## Locating the strain along [001] under uniaxial stress at which Na2Zn2SeC (P4mm) attains a given minimum direct gap

Calculations with RPBE+D3 in VASP 6.6.1 are used to locate the strain along [001] under uniaxial stress at which the minimum direct gap of Na2Zn2SeC (P4mm) reaches 0.74 eV to within 0.01 eV. Prior to these calculations, the structures were relaxed with PBEsol. Runs are limited to -2.4, -1.2, 0, +1.2 and +2.4 %, and no intermediate settings are available.

The first run, at 0 %, gives 0.76 eV.

Because this is above the target and one run cannot show the trend, a second run at +1.2 % is needed. It yields 0.74 eV. The result is within the tolerance of the target value, so no further runs are needed.